Which of 12 crystals that contain iridium has a mean nearest-neighbour distance of 2.7562 Å, within 0.0100 Å? To answer this, the mean nearest-neighbour distance is computed for each candidate in turn, with RPBE in GPAW. Known values of the mean atomic mass for all candidates are given in the table.

```
candidate     structure  mean atomic mass (u)
ScIrSi3            I4mm                    64
IrMo              P-3m1                   144
IrMo               R-3m                   144
CuIr               R-3m                   128
CuIr          CsCl type                   128
IrMo            WC type                   144
IrMo          CsCl type                   144
LaIrSi3            I4mm                    83
PdIr            WC type                   149
IrSn          NiAs type                   155
NiIrSi2            P4mm                    77
AlCuIr     half-Heusler                    94
```

For crystals that contain iridium, a higher mean atomic mass has in earlier results usually been accompanied by a larger mean nearest-neighbour distance. The next candidate was selected accordingly.

1. Starting with IrMo (CsCl type), the calculated value is 2.7311 Å.
2. Since the result is too low, PdIr is chosen next for its higher mean atomic mass of 149 u. Its calculated value is 2.7563 Å.

As the result lies within the tolerance, the search ended with this crystal.